### Tuning the mean nearest-neighbour distance of Ba2ZrHfO6 (P4/mmm) through the strain along [110] under uniaxial stress

To find the strain along [110] under uniaxial stress at which Ba2ZrHfO6 (P4/mmm) attains a mean nearest-neighbour distance of 2.2421 Å, within 0.0006 Å, we performed a series of PBEsol calculations with VASP. Since runs are possible only at -1.5, -1, -0.5 and 0 %, the answer is restricted to these values.

An initial calculation at 0 % yields 2.2490 Å.

It is known that stretching a crystal usually moves its atoms apart. As the current result was too high, this pointed to -1 % as the next setting, and the run there gave 2.2420 Å. The result is thus within the tolerance, and the search concluded after two runs in total.